# Crystals of space group Pmm2 that contain silver: selection by volume per atom

Among 13 crystals of space group Pmm2 that contain silver, one is sought whose volume per atom lies within 0.200 Å³ of 12.941 Å³. The volume per atom is obtained candidate by candidate from SevenNet-l3i5 calculations in SevenNet 0.13.0. The mean atomic mass of each candidate is already known and is listed below.

```
candidate,mean atomic mass (u)
InCuAg2,98.5
NiAg2Sn,98.3
Al2Ni2Cu3Ag,58.7
Ni3CuAg2Sn2,86.6
Cu5AgSn2,82.9
AlNi2Cu3AgSn,70.2
CuAg2Sb,100.3
Cu5Ag7Sn3Sb,96.9
AlCuAg2,76.6
Ag5PdSn2,110.4
CuAg2Bi,122.1
GaAg6Sb,104.8
Al4NiAg2Ir,71.8
```

In earlier results for crystals of space group Pmm2 that contain silver, those with a higher mean atomic mass have mostly shown a larger volume per atom. The search makes use of this.

For Cu5Ag7Sn3Sb, the first candidate, the volume per atom comes out at 17.645 Å³.

The result exceeds the target. The next candidate is therefore Al2Ni2Cu3Ag, whose mean atomic mass is lower at 58.7 u, and it yields 12.829 Å³.

As the value meets the target of 12.941 Å³ within the tolerance, the search ends with this crystal.